### Finding the biaxial strain in the (001) plane that gives K2HfF6 (C2/c) the mean nearest-neighbour distance we want

Suppose we want the mean nearest-neighbour distance of K2HfF6 (C2/c) to be 2.193 Å, give or take 0.001 Å. What biaxial strain in the (001) plane is needed? Calculations with PBEsol, using VASP 6.6.1, will tell us. We are limited to a fixed set of settings here, namely -1, 0, +1 and +2 %, so no other values can be chosen.

We begin at 0 %, which gives 2.202 Å. So far the value is too high. Since stretching a crystal usually moves its atoms apart, the next setting to try is −1 %, which gives 2.193 Å. That is close enough to the target of 2.193 Å, and we can stop.